My goal was a mean nearest-neighbour distance of 3.1308 Å for RbCl (rock salt), within 0.0100 Å, by adjusting the pressure. I did the calculations in MACE 0.3.16 at the MACE-MPA-0 level. Of all the settings, only 0, 1.5, 3, 4.5 and 6 GPa are open to me for runs.

I began with 0 GPa, which gave 3.3326 Å. The last result was too high, and since pressure usually brings the atoms closer together, 3 GPa was the sensible next setting. That run gave 3.1826 Å. A straight line through the last two runs reaches the target at about 4.0 GPa. The nearest setting I could use was 4.5 GPa, and it gave 3.1319 Å. Close enough to the target, so I stopped here.